### The Debye temperature of crystals of space group I4/mcm: locating a target value

Among 10 crystals of space group I4/mcm, one is to be found whose Debye temperature equals 163 K within a tolerance of 10 K. The candidates are calculated one after another, with PET-OMAD-S in UPET 0.3.1. The mean atomic mass of each candidate is already known and is listed below.

| candidate | mean atomic mass (u) |
|---|---|
| Ta2Rh | 154.94 |
| InTlS2 | 95.83 |
| Nb5Sn3 | 102.58 |
| NaHF2 | 15.50 |
| Mg5Ge3H | 37.82 |
| KAuF4 | 52.01 |
| Ta2Co | 140.28 |
| SrB2C2 | 26.65 |
| AlInTe2 | 99.25 |
| Al2Cu | 39.17 |

The selection is guided by earlier results for crystals of space group I4/mcm, in which a higher mean atomic mass mostly accompanies a lower Debye temperature. NaHF2 is calculated first. The result is 419 K. The value lies above the target. A candidate with a higher mean atomic mass is therefore needed, and InTlS2, with 95.83 u, is calculated, giving 167 K. This result is within the tolerance of the target, so the search among the crystals is complete.